Locating the strain along [110] under uniaxial stress at which BiClO (P4/nmm) attains a target minimum direct gap

Calculations with PBE+D3(BJ) (VASP) are used to find the strain along [110] under uniaxial stress that brings the minimum direct gap of BiClO (P4/nmm) to 2.82 eV, within 0.02 eV. Calculations are available only at the following settings: 0, +1.5, +3 and +4.5 %.

Starting at +4.5 %, the calculation returns 2.53 eV. An extreme setting was tried first. Its result was too low, which leaves only the settings on one side of it. Of these, +3 % is run next and gives 2.67 eV. A linear fit to the two most recent results places the target near +1.4 %. At +1.5 %, the nearest setting available, the result is 2.81 eV. With this result inside the tolerance, the search concludes after three runs.

For reference, the full set of runs is tabulated below in order of execution.

| strain (%) | minimum direct gap (eV) |
|---|---|
| 4.5 | 2.53 |
| 3 | 2.67 |
| 1.5 | 2.81 |